Which of 8 crystals that contain bromine has a minimum direct gap of 3.0 eV, within 0.1 eV? The minimum direct gap is calculated for one candidate at a time, with r2SCAN+D4 in the unnamed code.

We start from known values of the formation energy. Earlier calculations give them for all candidates, as listed below.

| candidate | structure | formation energy (eV/atom) |
|---|---|---|
| K4Br3Cl | Im-3m | −2.0972 |
| Cs4Br3Cl | Im-3m | −2.1917 |
| RbLiBrCl | R3m | −2.0025 |
| RbLiBrF | R3m | −2.3042 |
| RbLiIBr | R3m | −1.7861 |
| InCuBr4 | P2/m | −0.9161 |
| Bi2SBr2O | P-4m2 | −0.8515 |
| Rb4Br3Cl | Im-3m | −2.1278 |

We choose candidates using a trend in earlier results for crystals that contain bromine. In these, the minimum direct gap is mostly smaller when the formation energy is higher.

We start with RbLiBrCl, which gives 5.0 eV. The value exceeds the target. InCuBr4, whose formation energy is higher at −0.9161 eV/atom, is calculated next. It gives 0.7 eV. This is too low, so the next candidate has a lower formation energy: RbLiIBr, with −1.7861 eV/atom. It gives 4.2 eV. The screening stops here with no hit. By the guiding rule and the data so far, the formation energy of the wanted crystal should lie between −1.7861 eV/atom and −0.9161 eV/atom. Among the untried candidates, none has a formation energy in this window. The closest value came from RbLiIBr: 4.2 eV.